At which biaxial strain in the (001) plane does ScGaSiGeO7 (P1) reach a band gap of 3.93 eV, within 0.01 eV? PBEsol calculations in the unnamed code answer this. Runs can be made at -3, -2, -1 and 0 % only.

The first run, at 0 %, gives 3.86 eV.

Since the first run, at an end setting, already gave a value that is too low, only one side is left. Next: -1 %, giving 3.93 eV.

This is within the tolerance of the target, so the search ends.